Quantum ESPRESSO 7.5 calculations with PBEsol guide the search. The target is a basal-plane lattice thermal conductivity at 300 K of 5.56 W/(m K) for CdSe (wurtzite), within 0.10 W/(m K). We vary the biaxial strain in the (0001) plane. Our data set gives results at -3, -2, -1 and 0 % only.

We start at 0 %. The result is 6.93 W/(m K). The first run used a setting at one end of the range and gave a value that is too high. Only settings on one side remain. The next run therefore uses −2 %, which gives 5.51 W/(m K). We are within the tolerance now, and the search stops after two runs.